The question is which of 13 crystals that contain scandium has an elastic constant C11 of 93.7 GPa, to within 8.0 GPa. The elastic constant C11 is calculated for one candidate at a time with SevenNet-0 in SevenNet. The mean nearest-neighbour distance of each candidate is known from earlier calculations:

| candidate | structure | mean nearest-neighbour distance (Å) |
|---|---|---|
| Ba2ScTaO6 | P4/mmm | 2.1916 |
| ScAlB2N4 | P3m1 | 1.6729 |
| Sc2GeTe4 | I-4m2 | 2.9095 |
| YScTe2 | R-3m | 2.9682 |
| La2ScAlO6 | Fm-3m | 2.0826 |
| Mg2Sc3GaO8 | R-3m | 2.0430 |
| Sc2FeBiO6 | R3 | 2.0920 |
| ScGaAu2O4 | P-3m1 | 2.0733 |
| Ba3Sc2O5F2 | I4/mmm | 2.3257 |
| Sc4AlN5 | I4/mmm | 2.1449 |
| Sc2Al2GeC2 | R3m | 2.1980 |
| ScN | zinc blende | 2.1207 |
| YScAlInO6 | R3 | 2.0223 |

Earlier results for crystals that contain scandium show that those with a larger mean nearest-neighbour distance mostly have a lower elastic constant C11, which guides the choice here. First up is ScN, which gives 187.8 GPa. Above target, hence a candidate with a larger mean nearest-neighbour distance: Ba3Sc2O5F2, with 2.3257 Å, giving 138.0 GPa. As the result is above the target, the next candidate should have a larger mean nearest-neighbour distance. Sc2GeTe4, at 2.9095 Å, comes out at 87.4 GPa. This is the crystal we were looking for, so the search stops here.